# Solution sheet: volume per atom of crystals that contain oxygen

Goal: a volume per atom of 22.878 Å³, within 0.400 Å³. Candidates: 11 crystals that contain oxygen. Method: PBE in VASP 6.6.1, one candidate per run.

The mean atomic mass of each candidate is already known:

| candidate | structure | mean atomic mass (u) |
|---|---|---|
| W3MoO12 | Pmm2 | 52.5 |
| Sc4Sb2O | I4/mmm | 62.8 |
| Sr4PdO6 | R-3c | 50.3 |
| DyBi2BrO4 | P4/mmm | 90.5 |
| Sr2TiSnO6 | P4/m | 43.8 |
| NaLiSO4 | P6_3 | 18.0 |
| AlSbO3 | R-3c | 39.3 |
| Mg2NbGeO6 | R3 | 31.0 |
| GeSe2O6 | P2_1/c | 36.3 |
| KGdSeO | R3m | 72.8 |
| LiNiPO4 | R-3 | 22.9 |

The rule for crystals that contain oxygen is simple. A higher mean atomic mass mostly comes with a larger volume per atom. So mean atomic mass guides the search.

We begin with AlSbO3 and get 10.739 Å³. This is too low, so we need a higher mean atomic mass. KGdSeO has 72.8 u. Its result is 22.862 Å³. So this is the crystal we wanted. It meets 22.878 Å³.